The surface energy across films with (10-10) faces: finding a match to a target

Here the search runs over 12 films with (10-10) faces, seeking a surface energy of 0.540 J/m² within 0.080 J/m². We compute one candidate at a time, with PET-MAD-S 1.6 in UPET.

For reference, the table below lists the mean nearest-neighbour distance of every candidate, taken from earlier calculations.

```
candidate          crystal structure    film  mean nearest-neighbour distance (Å)
AlCu(10-10)                     R-3m   4.0 Å                               2.4691
IrTe2(10-10)               CdI2 type  10.2 Å                               2.6094
AlW2N(10-10)                P6_3/mmc   4.9 Å                               2.2171
VMoN2(10-10)                   P-3m1   7.2 Å                               2.0246
HfMoP(10-10)                   P-62m  11.9 Å                               2.5476
La2Sn(10-10)                P6_3/mmc   4.9 Å                               3.2285
GaSb(10-10)                 wurtzite  11.2 Å                               2.6275
ZrTiN2(10-10)                   R-3m   4.5 Å                               1.9941
Mg2Sn(10-10)                   P-62m  14.6 Å                               3.0487
La2CdPd4Pb(10-10)              P-3m1   8.1 Å                               2.7794
Sn2PbS3(10-10)                 P-3m1  14.5 Å                               2.6698
CuAuSb2(10-10)                 P-3m1  15.1 Å                               2.6704
```

We choose with a rule drawn from earlier results for films with (10-10) faces: a larger mean nearest-neighbour distance mostly means a lower surface energy. Our first choice is IrTe2(10-10). Its surface energy is 0.731 J/m². The value exceeds the target, so we turn to a crystal with a larger mean nearest-neighbour distance. For CuAuSb2(10-10), at 2.6704 Å, the result is 0.395 J/m². Since this falls short, we choose a candidate with a smaller mean nearest-neighbour distance, namely GaSb(10-10) (2.6275 Å). Its result is 0.488 J/m². Since the result lies within the tolerance, this is the crystal sought and no further candidates need checking.